Searching films that contain yttrium for a chosen band gap

The aim is to find, among 10 films that contain yttrium, one with a band gap of 2.253 eV, within 0.090 eV. Candidates are calculated one after another with PBE in VASP.

The mean nearest-neighbour distance of each candidate is known from earlier calculations:

| candidate | crystal structure | film | mean nearest-neighbour distance (Å) |
|---|---|---|---|
| LaY(10-10) | NiAs type | 12.7 Å | 3.539 |
| YAlSi(110) | Cmcm | 11.2 Å | 2.722 |
| Y2GaSn2As(010) | Amm2 | 4.4 Å | 2.878 |
| YCuTeO(11-20) | P3m1 | 8.0 Å | 2.276 |
| LaY3P4(100) | I4/mmm | 14.4 Å | 2.827 |
| Ba2YNbO6(110) | Fm-3m | 6.0 Å | 2.120 |
| YScN2(010) | C2/m | 6.7 Å | 2.131 |
| La2YSc2InN6(010) | – | 7 Å, La at the surface | 2.306 |
| YNbO4(110) | C2/c | 4.8 Å | 1.935 |
| Y2Al9In(0001) | – | 8 Å, Y at the surface | 2.879 |

Earlier results for films that contain yttrium show that those with a larger mean nearest-neighbour distance mostly have a smaller band gap. This guides the choice of the next candidate.

The first candidate is Y2GaSn2As(010). Its band gap comes out as 0.000 eV.

Too low. The search moves to a smaller mean nearest-neighbour distance and takes Ba2YNbO6(110) (2.120 Å). Its result is 2.248 eV.

That settles it: this is the crystal that was looked for.